# Worked solution: matching the volume per atom of ScTaO4 (Cmmm) by choice of biaxial strain in the (001) plane

Question: for which biaxial strain in the (001) plane is the volume per atom of ScTaO4 (Cmmm) equal to 11.99 Å³, within 0.03 Å³? I settle it with calculations at the PBE level in VASP. I can only carry out calculations at -3.6, -2.4, -1.2 and 0 % and at no other setting.

The first run, at 0 %, gives 12.19 Å³.

-1.2 % is the next setting I try, because the value is too high and stretching a crystal usually gives it more volume. It yields 11.99 Å³.

With this I have met the target of 11.99 Å³ after two runs.